Among 10 crystals that contain germanium, a crystal is sought whose shear modulus is 18.8 GPa ± 4.0 GPa. Candidates are calculated one by one with PET-OMAD-S in UPET 0.3.1. The table lists the mean nearest-neighbour distance of each candidate as obtained in earlier calculations.

| candidate | structure | mean nearest-neighbour distance (Å) |
|---|---|---|
| La2CdGe | Amm2 | 3.0023 |
| Mo6SiGe | Pm-3 | 2.5012 |
| Pd8Ge4Sn3Pb | Cm | 2.5659 |
| Sr2Ge | Pnma | 3.1711 |
| SiGe2 | Cmcm | 2.3851 |
| Mg8Si3Ge | Pm-3m | 2.7400 |
| Zr2SiGe | P2_1/m | 2.6290 |
| Si8GeC | Imm2 | 2.2446 |
| Si3GeO8 | Immm | 1.7792 |
| TiPd2PtGe2 | P2/m | 2.6096 |

The choice is guided by earlier results for crystals that contain germanium, in which a larger mean nearest-neighbour distance was mostly accompanied by a lower shear modulus. Starting with Si8GeC, the calculated shear modulus is 57.0 GPa. The result exceeds the target. The next candidate has a larger mean nearest-neighbour distance: Mo6SiGe (2.5012 Å), giving 128.9 GPa. The result for Mo6SiGe moved away from the target, contrary to the rule of thumb, so the mean nearest-neighbour distance does not determine the outcome alone. The search continues. Since the value lies above the target, La2CdGe is chosen for its larger mean nearest-neighbour distance of 3.0023 Å. It yields 16.7 GPa. The tolerance is met, and this crystal is the one looked for. The search took three runs.